At which biaxial strain in the (001) plane does the strain normal to the plane of Pt2Te2SeS (Pm) come to 1.44 %, within 0.10 %? This is answered by rev-vdW-DF2 calculations carried out in VASP. Calculations can be carried out only at -2, -1, +1 and +2 %.

A first run is made at +1 %, giving -0.71 %. It is known that a crystal that is stretched in a plane usually gets thinner across it. With the current value too low, -1 % was therefore chosen next, and 0.74 % was obtained. Linear estimation from the last two runs gives about -2.0 %. The run is made at -2 %, the closest available, with the result 1.50 %. With this, 1.44 % is matched within the tolerance after three runs, and the search is closed.